The task is to find the biaxial strain in the (0001) plane at which the density of Ga8Se5S3 (P3m1) reaches 4.660 g/cm³, to within 0.009 g/cm³. Calculations with rev-vdW-DF2 in Quantum ESPRESSO are used to answer it. Runs are limited to -1, 0, +1 and +2 %, and no intermediate settings are available.

The first run, at 0 %, gives 4.594 g/cm³.

It is known that stretching a crystal usually lowers its density. As the present value is too low, the next run uses -1 %, which returns 4.659 g/cm³.

This is within tolerance of the target, so the search ends after two runs.